## Finding a crystal with a set electron affinity among films that contain oxygen

Among 12 films that contain oxygen, we looked for an electron affinity of 5.4 eV to within 0.1 eV, calculating one candidate at a time with PBEsol in GPAW. The table below lists the band gap of each candidate, taken from earlier calculations.

| candidate | crystal structure | film | band gap (eV) |
|---|---|---|---|
| CrO2(001) | P4_2/mnm | 5.8 Å | 0.57 |
| AuBiO3(010) | Ama2 | 6.6 Å | 1.09 |
| Sr2TiO4(001) | I4/mmm | 6.3 Å | 1.93 |
| CaTiO3(001) | Pnma | 10.7 Å | 2.77 |
| Bi2SeO2(101) | I4/mmm | 7.4 Å | 1.69 |
| HfO2(010) | – | 8 Å, Hf at the surface | 1.95 |
| Si5S2O8(10-10) | – | 7 Å, S at the surface | 1.39 |
| NaHO(010) | P2_1/m | 6.8 Å | 2.71 |
| ZrHfO4(100) | Pmmn | 5.4 Å | 2.52 |
| CdO(110) | zinc blende | 10.7 Å | 0.42 |
| AlInO3(11-20) | R3m | 11.4 Å | 1.68 |
| MgV2O6(110) | C2/m | 6.5 Å | 2.53 |

Among films that contain oxygen, a larger band gap had mostly gone with a smaller electron affinity in earlier results, and we chose candidates accordingly.

We started with Bi2SeO2(101), which gave 3.1 eV. This was too low, so a crystal with a smaller band gap came next: CdO(110), whose band gap is 0.42 eV. It gave 5.4 eV. It was within the tolerance, so this crystal was the one sought and the search stopped.